Which of 9 crystals that contain nitrogen reaches a band gap of 4.6 eV, within 0.2 eV? Each candidate is calculated in turn with mTASK in VASP 6.6.1. The crystal structures had been relaxed beforehand with r2SCAN. For all candidates, the mean atomic mass is known in advance:

| candidate | mean atomic mass (u) |
|---|---|
| CuBC4N4 (P-43m) | 17.84 |
| MgMoN2 (P-6m2) | 37.07 |
| CaMg2BiN (P4/mmm) | 62.34 |
| Cd2HgC3N6 (C2/m) | 45.46 |
| AlN (P4_2/mnm) | 20.49 |
| SiCN2 (Pmn2_1) | 17.03 |
| Al4InP4N (R3m) | 36.07 |
| Si5SnN8 (Pm) | 26.51 |
| CaMoN2 (P6_3/mmc) | 41.01 |

Among crystals that contain nitrogen, a higher mean atomic mass has mostly come with a smaller band gap in earlier results, which guides the selection. First, AlN is calculated, giving 5.8 eV. Too high. Moving to a higher mean atomic mass, the next candidate is Al4InP4N (36.07 u), which gives 1.1 eV. The last two results, joined by a straight line, point to a mean atomic mass of about 24.47 u. Of the remaining crystals, Si5SnN8, with 26.51 u, is closest and gives 4.5 eV. The crystal sought is thus found, its value meeting the target of 4.6 eV within the tolerance.